**Searching crystals of space group Pmc2_1 for a target volume per atom**

This search asks which of 11 crystals of space group Pmc2_1 has a volume per atom of 25.00 Å³ to within 0.60 Å³. Candidates are calculated one by one with PBE+U, using VASP 6.6.1. Below, each candidate is shown with its mean atomic mass, which is known beforehand.

| candidate | mean atomic mass (u) |
|---|---|
| NaHfFeO4 | 45.90 |
| RbNb2FeO7 | 39.92 |
| GdYFe2O6 | 45.38 |
| TiMn3B2O8 | 25.88 |
| ScCoNiO4 | 32.37 |
| MnInTl4F9 | 77.22 |
| Eu2RhIrGe2 | 124.05 |
| Eu2Zn3Sn | 103.13 |
| VFeO2F2 | 29.46 |
| EuHgSe2 | 127.62 |
| CsMnF5 | 40.41 |

For crystals of space group Pmc2_1, earlier results suggest that the mean atomic mass and the volume per atom tend to rise together. That helps in choosing which candidate to try.

The search begins with EuHgSe2. Its calculated volume per atom is 29.12 Å³. Since the value is too high, we move to Eu2Zn3Sn, which has a lower mean atomic mass (103.13 u). The result is 24.90 Å³. This crystal meets the target of 25.00 Å³, so the search stops after two runs.